The question is at which share of Se replaced by O the bulk modulus of ZnSe (zinc blende) reaches 62.6 GPa, within 4.0 GPa. I answered it with PBEsol calculations in VASP 6.6.1. The setup allows runs at 0, 25, 50, 75 and 100 % and at no other settings.

The first run, at 25 %, gives 77.5 GPa. The value is too high. With only one run the direction is unknown, so I tried 0 %, which gives 64.9 GPa. At 0 % the result, 64.9 GPa, meets the target of 62.6 GPa. That took two runs.